Search over biaxial strain in the (100) plane for a chosen mean nearest-neighbour distance in InTe (I4/mcm)

The aim is to find the biaxial strain in the (100) plane at which the mean nearest-neighbour distance of InTe (I4/mcm) reaches 2.998 Å, to within 0.002 Å. The mean nearest-neighbour distance is calculated with HSE06 in the unnamed plane-wave code. Calculations are available only at the following settings: -2.4, -1.6, -0.8 and 0 %.

The first setting tried is -2.4 %, and the value there is 2.985 Å. As the result to date is too low, and because stretching a crystal usually moves its atoms apart, the search moves to -1.6 %. This gives 2.994 Å. Continuing in the same direction, the next run is made at 0 %, and gives 3.015 Å. With the target bracketed by -1.6 % and 0 %, the next setting is -0.8 %, which lies between them. The value there is 3.004 Å. Here the search finishes with no setting inside the tolerance. The results for -1.6 % and -0.8 %, which sit next to each other among the available settings, bracket the target of 2.998 Å. The nearest result is that of -1.6 %, 2.994 Å, and a linear estimate puts the target at about -1.28 %.

The complete record of these runs follows, arranged in the order in which they were performed.

\begin{tabular}{lr}
\hline
strain (\%) & mean nearest-neighbour distance (Å) \\
\hline
-2.4 & 2.985 \\
-1.6 & 2.994 \\
0 & 3.015 \\
-0.8 & 3.004 \\
\hline
\end{tabular}